For ScNbCS (R3m), we search for the strain along [0001] under uniaxial stress that gives a volume per atom of 13.72 Å³ within 0.01 Å³, calculating each setting with PET-OMAD-S in UPET. Keep in mind that calculations are available only at -2.4, -1.6, -0.8 and 0 %, so the answer has to be one of these settings.

The calculation at 0 % comes out at 13.87 Å³.
So far the result is too high. Recall that stretching a crystal usually gives it more volume. Following that, we try -0.8 % next and obtain 13.82 Å³.
The linear estimate through the last two runs is about -2.40 %. At -2.4 %, the nearest setting available, the result is 13.73 Å³.
The target is met within the tolerance, and the search is complete.